A band gap of 3.15 eV, within 0.10 eV, is the target of this search among 11 crystals of four elements. For each candidate, the band gap is obtained from a separate PBE calculation in CP2K. The geometries are those obtained from an earlier relaxation with r2SCAN. Known values of the mean atomic mass for the candidates are collected in the table below.

| candidate | structure | mean atomic mass (u) |
|---|---|---|
| LaYAl2O6 | I-42m | 38 |
| Sr2NiTeO6 | C2/m | 46 |
| Y5Sc3In4N12 | I-4m2 | 50 |
| Ba3SrZr2O8 | Amm2 | 58 |
| Ba2ZrPbO6 | P4/mmm | 67 |
| ReMoTe2S2 | Imm2 | 100 |
| Cd3SnTe2Se2 | Pmmm | 109 |
| HfRuWC | P-6m2 | 119 |
| K3NaTe2O6 | P-3 | 41 |
| Nb3AlCN3 | Pmm2 | 45 |
| CaMgNi4O8 | I-4 | 31 |

Earlier results for crystals of four elements show that those with a higher mean atomic mass mostly have a smaller band gap. This is used to guide the choice of candidates. The first candidate is HfRuWC, for which a band gap of 0.00 eV is obtained. A lower mean atomic mass is sought in the next candidate because the last result lies below the target. This leads to Ba3SrZr2O8, with 58 u, which gives 3.20 eV. The target is thereby met within the tolerance, and this crystal is taken as the one looked for.